We look for the pressure that brings the band gap of H17C20N2ClO4 (P1) to 2.911 eV, within 0.008 eV, using rVV10 calculations in the unnamed plane-wave code. Each candidate setting must come from this list: 0, 1.5, 3 and 4.5 GPa.

A first calculation at 0 GPa yields 3.140 eV. No setting lies past the first one, and that first run gives a value that is too high. The search therefore turns to the remaining side and tries 3 GPa, which produces 2.932 eV.

The change moved the result toward the target but not all the way. A run at 4.5 GPa gives 2.894 eV. Neither 3 GPa nor 4.5 GPa hits the target within the tolerance, although these neighbouring settings bracket 2.911 eV. The closest result belongs to 4.5 GPa, at 2.894 eV. Drawing a straight line between the two gives an estimate of about 3.8 GPa for where the target lies.

For reference, the table gathers all of these runs in the order they happened.

| pressure (GPa) | band gap (eV) |
|---|---|
| 0 | 3.140 |
| 3 | 2.932 |
| 4.5 | 2.894 |